Crystals that contain lithium: selection by mean nearest-neighbour distance

Task: find which of 10 crystals that contain lithium has a mean nearest-neighbour distance of 1.9798 Å, within 0.0200 Å. Mean nearest-neighbour distance calculated one candidate at a time with SevenNet-l3i5 in SevenNet 0.13.0. Listed below: candidates and mean atomic mass (known beforehand).

\begin{tabular}{lrr}
\hline
candidate & structure & mean atomic mass (u) \\
\hline
Na3LiNb4O12 & R3 & 31.98 \\
Li2ZnCl4 & spinel & 31.58 \\
Li4VMnCo2P4 & I-42m & 31.28 \\
LiBS2 & R3m & 20.47 \\
Li2NbNi3O8 & P6\_3mc & 29.35 \\
LiLaTi4Pb2O12 & I4/mmm & 47.19 \\
Li6NbAsO8 & P2 & 21.09 \\
Li5Br4Cl & I4/mmm & 38.98 \\
Li2ScInO4 & I-4m2 & 29.71 \\
LiSiBO4 & I-4 & 15.69 \\
\hline
\end{tabular}

Earlier results for crystals that contain lithium show that a higher mean atomic mass mostly goes with a larger mean nearest-neighbour distance. This guides the choice of candidates here. Start with Li4VMnCo2P4: 2.3837 Å. Above target. The next candidate, LiBS2, has a lower mean atomic mass of 20.47 u and returns 1.9890 Å. Accepted as the crystal looked for. Total: two runs.